## Finding the pressure that gives TaSbO5 (I4mm) a target lattice parameter a

The goal is a lattice parameter a of 5.269 Å, within 0.002 Å, for TaSbO5 (I4mm), and the setting we vary is the pressure. All runs use PBEsol in VASP. The settings open to us are 0, 3, 6 and 9 GPa, and no runs are possible in between.

At 0 GPa, the first calculation yields 5.298 Å.

Our current value is too high. Physics points the way here: pressure usually shortens the lattice parameters. Following that, we moved to 3 GPa and obtained 5.284 Å.

A linear estimate based on the last two runs suggests about 6.2 GPa, so the next run is at 6 GPa, which comes out at 5.274 Å.

The direction is right but the step was too small. Going further to 9 GPa gives 5.268 Å.

This lies within the tolerance of the target, so the search ends here, after four runs.